At which biaxial strain in the (100) plane does NbCoRu (Imma) have a strain normal to the plane of 1.0 %? Tolerance 0.2 %. Runs use PET-OMat-S in UPET. The available settings are -2, -1, +1 and +2 %. Nothing in between can be run.

First run at +2 %: −2.1 %. The result is too low. From physics, a crystal that is stretched in a plane usually gets thinner across it. So the search goes to −1 %. It gives 1.0 %. Target met. −1 % gives 1.0 %. Total: two runs.